The aim is a volume per atom of 19.09 Å³ for CaIrO3 (Cmcm), with a tolerance of 0.30 Å³. The required share of O replaced by S is located by a series of SevenNet-l3i5 calculations in SevenNet. The settings considered here are restricted to 0, 16.7, 66.7, 83.3 and 100 %.

At 16.7 %, a value of 12.66 Å³ is obtained.

Since the value is too low and the direction of change is not yet known, a second calculation is carried out at 66.7 %, yielding 16.91 Å³.

From a straight line through the two most recent results, the target is expected at about 92 %. The run is made at 100 %, the nearest available setting, and gives 19.01 Å³.

The target is thus reached within the tolerance, and the search was completed after three runs.